Exercise: at which strain along [1-100] under uniaxial stress does the density of Al2Ga5As5P2 (R3m) reach 4.30 g/cm³, within 0.01 g/cm³? Calculations with PBE in SIESTA 5.4.2 answer this. Only the settings -1.5, 0, +1.5 and +3 % can be used for runs.

Start at 0 %: the result is 4.27 g/cm³.

Because stretching a crystal usually lowers its density, a result that is too low calls for −1.5 % next. It gives 4.30 g/cm³. This lies within the tolerance, so the search ends after two runs.